We want the biaxial strain in the (0001) plane that brings the volume per atom of Cd4TeSe2S (P3m1) to 30.365 Å³, to within 0.100 Å³. Calculations with PET-MAD-S 1.6 in UPET are used to find it. In this workflow the setting can take the values -3, -1.5, 0, +1.5 and +3 % and nothing in between.

The search begins with a run at 0 %, which gives 29.393 Å³. The next run uses +1.5 %. It was chosen because the value so far is too low and because stretching a crystal usually gives it more volume. The result is 29.876 Å³. A linear estimate based on the last two runs points to about +3.0 %. At +3 %, the closest setting available, we obtain 30.331 Å³. With that, the target is reached within the tolerance and the workflow stops.